## Among crystals of two elements: a crystal with a target density

Here, 10 crystals of two elements are candidates. One of them should have a density of 13.65 g/cm³, within 0.50 g/cm³. The candidates are calculated one by one with PBE, using VASP 6.6.1.

The candidates are listed below, with their known mean atomic mass.

```
candidate   structure  mean atomic mass (u)
Si4C3           F-43m                 21.20
Cu4W            P-43m                 87.60
Ta2Ag            R-3m                156.59
LaS         CsCl type                 85.48
VSi2             Cmcm                 35.70
BP               R-3m                 20.89
Ti3Ta5         P4/mmm                131.04
Sr3Mo      Cu3Au type                 89.70
Ta4H3           Im-3m                103.83
W3Ge2           P-3m1                139.36
```

The choice is guided by earlier results for crystals of two elements. In these, a higher mean atomic mass mostly went with a higher density.

The search begins with Sr3Mo. It gives 4.22 g/cm³. This is too low. So a crystal with a higher mean atomic mass is taken next: W3Ge2, with 139.36 u. It gives 13.55 g/cm³. With this crystal, the search is complete after two runs.